### Search over the biaxial strain in the (111) plane for a desired volume per atom of SiSn (zinc blende)

The question here is at which biaxial strain in the (111) plane the volume per atom of SiSn (zinc blende) reaches 26.02 Å³, within 0.07 Å³. We answer it with GFN1-xTB calculations in tblite. We were able to run the calculations at -4.5, -3, -1.5 and 0 %, and at no other settings.

Starting at 0 %, we obtain 27.47 Å³. With the value too high, the choice of the next setting follows from the fact that stretching a crystal usually gives it more volume. Accordingly, -3 % is tried next, and it yields 26.52 Å³. Drawing a straight line through the two most recent points gives roughly -4.6 % for the target. The closest setting we can use is -4.5 %, and it yields 26.05 Å³. The result is close enough to the target of 26.02 Å³, and the search stops after three runs.